We used UPET 0.3.1 with PET-OMat-S to work out which biaxial strain in the (0001) plane gave SiGe3 (R3m) a density of 4.52 g/cm³, allowing 0.01 g/cm³ either way. Only the settings -2.25, -1.5, -0.75 and 0 % are admissible for the calculations.

Our first try was at 0 %, which came out at 4.46 g/cm³. Since stretching a crystal usually lowers its density, and our value was too low, we went to −0.75 % next. It came out at 4.52 g/cm³. This was close enough to 4.52 g/cm³, so no further runs were needed.